### A search among crystals that contain molybdenum for a target band gap

This section searches 9 crystals that contain molybdenum for one whose band gap equals 0.540 eV, allowing a deviation of 0.030 eV. Each candidate is calculated separately in ABINIT with PBEsol. The crystal structures used in these calculations had previously been relaxed with PBE+D3(BJ).

The following table lists the known mean atomic mass of each candidate.

```
candidate  structure  mean atomic mass (u)
W3MoS8         P-6m2                 75.33
TaW2MoSe8       P3m1                106.36
MoTeS          P-3m1                 85.20
Mo4Se7S         P3m1                 80.72
WMoTe4            Cm                131.70
MoS2        P6_3/mmc                 53.36
WMoS4          P-6m2                 68.01
Mo2TeSe2S       P3m1                 84.92
MoTeSe            Pm                100.84
```

Earlier results for crystals that contain molybdenum show that those with a higher mean atomic mass mostly have a smaller band gap. This tendency guides the choice of candidates here. The calculation for Mo2TeSe2S, taken first, gives 0.428 eV. This value is too low, so a crystal with a lower mean atomic mass is considered next: W3MoS8, whose mean atomic mass is 75.33 u. It gives 0.780 eV. Linear estimation from the two latest results indicates a mean atomic mass of about 81.87 u. Of those remaining, Mo4Se7S (80.72 u) is the nearest, and it gives 0.535 eV. As this value is within the tolerance of the target, the search is concluded, and this crystal is the one sought.